## Search among crystals that contain tantalum for a crystal with a prescribed basal-plane thermal expansion coefficient at 300 K

The search concerned 11 crystals that contain tantalum. A basal-plane thermal expansion coefficient at 300 K of 4.26 ×10⁻⁶/K, with a tolerance of 0.10 ×10⁻⁶/K, was to be found, and the candidates were calculated one at a time at the PBEsol level with VASP. From earlier calculations, the following values of bulk modulus are available for the candidates.

```
candidate         bulk modulus (GPa)
TaNi2 (I4/mmm)                 236.1
TaC (WC type)                  310.9
TaAl3 (P4/mmm)                 113.5
ZrTaC2 (R-3m)                  289.1
Ta3NbC4 (P4/mmm)               339.8
TaN (I4_1md)                   363.1
Ta2VN3 (P-6m2)                 353.9
HfTa3C4 (P4/mmm)               322.3
TiTaCN (P4/mmm)                320.8
TaN (WC type)                  364.7
TiTaC2 (R-3m)                  301.8
```

Earlier results for crystals that contain tantalum show that those with a higher bulk modulus mostly have a smaller basal-plane thermal expansion coefficient at 300 K. This is used to guide the choice of candidates.

1. A first calculation for TaAl3 gave 11.82 ×10⁻⁶/K.
2. A result above the target was obtained, so TaN (WC type) was selected, having a higher bulk modulus of 364.7 GPa. The calculation gave 4.22 ×10⁻⁶/K.

This crystal is therefore the one that was sought, and the search is ended.